Among 11 crystals that contain gallium, one is sought whose transverse speed of sound equals 2.1 km/s to within 0.1 km/s. Candidates are calculated in turn with PET-MAD-S 1.6, using UPET.

The table below gives, for each candidate, the volume per atom obtained in earlier calculations.

```
candidate   structure  volume per atom (Å³)
GaIn2AuP4        Pmm2                23.091
GaCuSe2         P-4m2                21.845
GaAs        NiAs type                19.186
AlGaBi2         P-4m2                32.253
Sc3AlGa4P8       Fmm2                22.448
AlGaPN           Pmm2                15.090
Ga6AsN5          P31m                12.868
Ga2CuSbS2       I-4m2                21.944
Ga3SbN4            Pm                12.891
AlGa4P5         I-4m2                20.286
Sc3GaN4        I4/mmm                10.925
```

Earlier results for crystals that contain gallium show that those with a larger volume per atom mostly have a lower transverse speed of sound. This guides the choice of candidates.

AlGaBi2 is calculated first and gives 1.9 km/s.

Since the value is too low, GaIn2AuP4 is calculated next, its volume per atom (23.091 Å³) being smaller. The result is 2.0 km/s.

The search thus ends with this crystal, whose value matches the target of 2.1 km/s within the tolerance.